**WMo (Imma): determination of the strain along [010] under uniaxial stress that yields a specified volume per atom**

The aim is to find the strain along [010] under uniaxial stress at which the volume per atom of WMo (Imma) reaches 15.543 Å³, within 0.010 Å³. This is determined by calculations with PBEsol in CP2K 2026.2. Runs can be carried out at -2.4, -1.2, 0, +1.2 and +2.4 % and at no other settings.

Starting at 0 % gave 15.613 Å³. As the result is too high and stretching a crystal usually gives it more volume, the search was moved accordingly. With -2.4 %, 15.475 Å³ was obtained.

A straight line through the last two runs reaches the target at about -1.2 %. The nearest available setting, -1.2 %, gave 15.541 Å³. The target of 15.543 Å³ is thereby met within the tolerance, and the search was stopped.